## Finding a crystal with a given density among crystals that contain silver

Here is our question. Which of 9 crystals that contain silver has a density of 14.1 g/cm³, within 0.4 g/cm³? We calculate the density for one candidate at a time, using PET-MAD-S 1.6 in UPET. The table below lists the mean atomic mass of every candidate. These values are already known.

| candidate | mean atomic mass (u) |
|---|---|
| La2CuAgSb4 (P-4m2) | 117.0 |
| AlCu2Ag2 (R3m) | 74.0 |
| Ag3Sb (Pmm2) | 111.3 |
| AgPdSnSb (P3m1) | 113.7 |
| LaNb2AgO7 (I-4m2) | 49.5 |
| AgAu2 (I4/mmm) | 167.3 |
| Ca2AgSb (Heusler) | 77.4 |
| AgRu2W (Heusler) | 123.5 |
| K4AgAuSbAs (Cm) | 82.2 |

We can use earlier results for crystals that contain silver. In these, a higher mean atomic mass usually comes with a higher density. So the mean atomic mass helps us choose.

The search starts at AlCu2Ag2. There the density is 8.3 g/cm³. The value lies below the target. The next candidate should have a higher mean atomic mass. AgRu2W has 123.5 u, and it gives 14.0 g/cm³. This crystal fits. The search is over.